The aim is the pressure that brings the lattice parameter c of Cd2Ag4GeSnS8 (Pm) to 6.889 Å, within 0.007 Å. Calculations with PBEsol in VASP answer this. Computations were restricted to 0, 1.5, 3 and 4.5 GPa.

The calculation at 1.5 GPa comes first and gives 6.973 Å. Because pressure usually shortens the lattice parameters, a value that is too high calls for 4.5 GPa. This gives 6.887 Å. The target of 6.889 Å is thus met within tolerance, after two runs.